**Searching crystals that contain niobium for a target elastic constant C11**

This page records a search among 8 crystals that contain niobium for an elastic constant C11 of 460 GPa (tolerance 10 GPa). Calculations were done one by one with PET-OMAD-S in UPET. The volume per atom of each candidate is already known from earlier calculations, and I list it in the table below.

| candidate | structure | volume per atom (Å³) |
|---|---|---|
| YNb | WC type | 22.56 |
| Nb4Se3S | P-6m2 | 16.73 |
| NbP | NiAs type | 15.56 |
| Nb5C2N3 | R-3m | 10.77 |
| Nb2SiAs | P6_3/mmc | 17.19 |
| Hf2TiNb2N5 | I4mm | 10.69 |
| Ti4NbN5 | R-3m | 9.53 |
| Nb2VCN2 | P3m1 | 10.03 |

Among crystals that contain niobium, a larger volume per atom has mostly gone with a lower elastic constant C11 in earlier results, so I let that guide which candidate to try. For YNb, the first one I calculated, the elastic constant C11 is 97 GPa. Below the target, so I went to a smaller volume per atom. Nb5C2N3 (10.77 Å³) gives 454 GPa. This crystal fits the target within the tolerance, and I stopped the search after two runs.